Calculations with QSGW in VASP, carried out for one candidate at a time, are used to find which of 8 crystals that contain indium has a band gap of 1.50 eV within 0.10 eV. The crystal structures were relaxed beforehand with r2SCAN. The table below lists the candidates together with their known mean atomic mass.

```
candidate              mean atomic mass (u)
InP (zinc blende)                        73
InP (P4_2/mnm)                           73
La2AlInO6 (R-3)                          52
AlInSbAs (P3m1)                          85
AlInAs2 (P3m1)                           73
AlInAsP (P3m1)                           62
NbInPt (half-Heusler)                   134
LiInS2 (I-42d)                           46
```

For crystals that contain indium, previous results show a smaller band gap in most cases where the mean atomic mass is higher. This relation directs the search.

For the first candidate, LiInS2, the calculation gives 4.21 eV.

A result above the target calls for a crystal with a higher mean atomic mass. The next candidate, AlInSbAs (85 u), gives 0.94 eV.

The value lies below the target. The search therefore moves to InP (zinc blende), with a lower mean atomic mass of 73 u, and obtains 1.55 eV.

The result matches the target of 1.50 eV within the tolerance, so this is the crystal that was looked for.